**Searching crystals of space group P4/mmm for a chosen maximum zone-centre phonon frequency without LO shift**

One by one, 10 crystals of space group P4/mmm are calculated with MACE-MPA-0 in MACE, with the goal of finding a maximum zone-centre phonon frequency without LO shift of 780 cm⁻¹ within 20 cm⁻¹. Each candidate's mean atomic mass, known beforehand, appears in the table below.

| candidate | mean atomic mass (u) |
|---|---|
| Fe5Co4Pt | 71.00 |
| TiTaPb2O6 | 73.92 |
| BaSr2Zr3O9 | 48.68 |
| TiNi2W | 87.27 |
| Sr3ZrTi2O9 | 39.59 |
| Nb3SnPb2O9 | 63.72 |
| Mg2TiGeO6 | 26.51 |
| Ti5Ni3 | 51.93 |
| WMoSi2Ge2 | 80.20 |
| ZrNbPb2O6 | 69.45 |

Earlier results give a useful pointer here: among crystals of space group P4/mmm, those with a higher mean atomic mass tend, in most cases, to have a lower maximum zone-centre phonon frequency without LO shift.

For Ti5Ni3, the first candidate, the calculated maximum zone-centre phonon frequency without LO shift is 288 cm⁻¹. Being below the target, this result leads us to Mg2TiGeO6, which has a lower mean atomic mass of 26.51 u. The calculation returns 828 cm⁻¹. As the value is too high, the next candidate should have a higher mean atomic mass. For Sr3ZrTi2O9, with 39.59 u, the calculation gives 801 cm⁻¹. A straight line through the last two results puts the target at a mean atomic mass of about 49.76 u. Among the remaining candidates, BaSr2Zr3O9 comes nearest, at 48.68 u, and it gives 792 cm⁻¹. The search thus ends with this crystal, which matches the target of 780 cm⁻¹ within the tolerance. In total it took four runs.